At which strain along [0001] under uniaxial stress does the mean nearest-neighbour distance of AuSn (NiAs type) come to 2.8446 Å, within 0.0010 Å? Calculations with HSE12, run in the unnamed plane-wave code, are used to find out. Results can only be obtained for -1, -0.5, 0, +0.5 and +1 %.

The initial calculation, at +1 %, returns 2.8515 Å.

At this stage the result is too high. It is known that stretching a crystal usually moves its atoms apart, so the search moved to 0 %, which gave 2.8366 Å.

The last two runs, joined by a straight line, reach the target at approximately +0.54 %. The next run is therefore at +0.5 %, which gives 2.8441 Å.

This meets the target within the tolerance, so the search is complete after three runs.